We seek a crystal among 12 crystals with the cubic perovskite structure with an elastic constant C11 of 318.44 GPa, within 10.00 GPa. The elastic constant C11 is computed for one candidate at a time. The calculations use SevenNet-l3i5 in SevenNet. From earlier calculations we have the following formation energies.

```
candidate  formation energy (eV/atom)
SrZrO3                         −3.190
CaTaO3                         −2.763
RbPbBr3                        −1.337
AlInO3                         −1.849
HfPbO3                         −2.547
SrRuS3                         −0.553
BaPbO3                         −1.682
BaSnO3                         −2.184
BaSiO3                         −2.425
BaGeO3                         −2.073
YAlO3                          −3.193
GeSnO3                         −0.921
```

For crystals with the cubic perovskite structure, formation energies and elastic constants C11 mostly move in opposite directions in earlier results. So a higher formation energy points to a lower elastic constant C11. The choice follows this rule.

The first calculation is for AlInO3. It yields 294.64 GPa. This is too low. So a crystal with a lower formation energy comes next. That is BaSnO3, with a formation energy of −2.184 eV/atom. It gives 260.59 GPa. BaSnO3 did not behave as expected. Its value moved away from the target. The formation energy alone does not decide the result. We continue. With the value too low, the next candidate is CaTaO3, with a lower formation energy (−2.763 eV/atom). It yields 394.28 GPa. The last two results define a straight line. It reaches the target at a formation energy of roughly −2.435 eV/atom. The nearest candidate left is BaSiO3, at −2.425 eV/atom, which gives 245.75 GPa. Draw a straight line through the last two points. It meets the target near a formation energy of −2.590 eV/atom. HfPbO3 is closest, at −2.547 eV/atom, and yields 314.20 GPa. That is the crystal we wanted. The search took five runs.